BeS (zinc blende): adjusting the shear strain ε_xy to set the minimum direct gap

Runs with LDA in the unnamed plane-wave code were used to locate the shear strain ε_xy at which the minimum direct gap of BeS (zinc blende) equals 5.32 eV to within 0.02 eV. Calculations can only be done at 0, +0.29, +0.57, +0.86, +1.14, +1.43, +1.71 and +2 %.

The first run, at 0 %, gives 5.49 eV.

The opening run was at the limit of the settings and gave too high a value. All other settings are therefore on the same side, and +0.86 % came next. It returned 5.32 eV.

That meets the target within the tolerance, and the search ends there.